Among 16 crystals that contain cobalt, we seek a crystal whose maximum zone-centre phonon frequency without LO shift equals 517.19 cm⁻¹ to within 10.00 cm⁻¹. Candidates are calculated one after the other with PBEsol, using GPAW.

The following table lists the candidates together with their mean nearest-neighbour distance, taken from earlier calculations.

```
candidate      structure  mean nearest-neighbour distance (Å)
CoCuPdSn            P3m1                                 2.44
ZrCoP       half-Heusler                                 2.44
GaCo2Re          Heusler                                 2.52
ZnCoF4              Cmmm                                 2.01
TaCo2Cu           P4/mmm                                 2.53
Al2Co          CdI2 type                                 2.44
CoW            CsCl type                                 2.57
NbAl5Co4          P4/mmm                                 2.49
VAlCo2           Heusler                                 2.47
TaAlCo2           P4/mmm                                 2.51
ZrCo2Si2          I4/mmm                                 2.36
LiInCo4Se8         F-43m                                 2.39
CoNi              P4/mmm                                 2.43
TiCoP       half-Heusler                                 2.34
Co2IrSi3          P4/mmm                                 2.42
CoCu                Pmmn                                 2.43
```

For crystals that contain cobalt, previous calculations indicate that the maximum zone-centre phonon frequency without LO shift is mostly lower where the mean nearest-neighbour distance is larger. The candidates are selected on this basis.

For Co2IrSi3, the first candidate, the calculation gives 417.12 cm⁻¹.

Since the value is too low, the search moves to a smaller mean nearest-neighbour distance and takes ZrCo2Si2 (2.36 Å), which yields 519.69 cm⁻¹.

This is the crystal that was looked for, and the search stops here.